Find the biaxial strain in the (001) plane for which the mean nearest-neighbour distance of Al3Cu3Ru4 (C2/m) is 2.498 Å, to within 0.001 Å. The mean nearest-neighbour distance comes from PBEsol calculations in VASP 6.6.1. The available settings are -1.5, 0, +1.5 and +3 %. There are no runs at any other setting.

The first run is at 0 % and gives 2.505 Å. We know that stretching a crystal usually moves its atoms apart. With the current value too high, that points to -1.5 %, and the run there gives 2.499 Å. That is close enough to 2.498 Å, within the tolerance, so the search ends after two runs.